### Finding the pressure that gives Ag (P6_3/mmc) a chosen c-axis product of resistivity and mean free path

For Ag (P6_3/mmc), the question is which pressure brings the c-axis product of resistivity and mean free path to 8.675 ×10⁻¹⁶ Ω m² within 0.010 ×10⁻¹⁶ Ω m². Calculations with r2SCAN in the unnamed plane-wave code were used to find out. In practice, runs were possible at the following settings and no others: 0, 2.5, 5 and 7.5 GPa.

I started at 0 GPa, which gives 8.770 ×10⁻¹⁶ Ω m². The first run used the setting at one end of the available range, and the value it gave was too high. This meant that only the settings on one side of it were left to try, so the next run used 2.5 GPa, which gave 8.682 ×10⁻¹⁶ Ω m². The result is within the tolerance of the target, so the search finished after two runs.